# Searching crystals of space group Cm for a wanted formation energy

We look for a crystal with a formation energy of -0.4912 eV/atom, within 0.0200 eV/atom. There are 9 crystals of space group Cm to choose from. Each candidate is calculated on its own, with PBEsol+D3(BJ) in SIESTA.

Below is the mean atomic mass of each candidate. These values are already known.

```
candidate    mean atomic mass (u)
Cd2HgSeS2                   94.75
Cd4SeS3                     78.10
Al4InSb2As3                 69.10
In2SeS                      85.17
GaIn4Sb3As2                104.41
Ga2SeS                      62.62
Mg6Cd2SeS7                  42.13
ZnHgS2                      82.52
Al2SeS                      41.25
```

This rule holds for crystals of space group Cm in earlier results: if the mean atomic mass is higher, the formation energy is mostly higher too. It guides the search.

1. For ZnHgS2, the first candidate, the formation energy is -0.5680 eV/atom.
2. The result is too low. Next comes a crystal with a higher mean atomic mass. We take Cd2HgSeS2 (94.75 u) and get -0.5308 eV/atom.
3. The value is below the target. So the next crystal should have a higher mean atomic mass. GaIn4Sb3As2 has 104.41 u, and it gives -0.0648 eV/atom.

The target was -0.4912 eV/atom. Based on the results and the rule behind the search, the mean atomic mass of the wanted crystal should lie between 94.75 u and 104.41 u. No candidate left to try has a mean atomic mass there. The nearest value came from Cd2HgSeS2: -0.5308 eV/atom.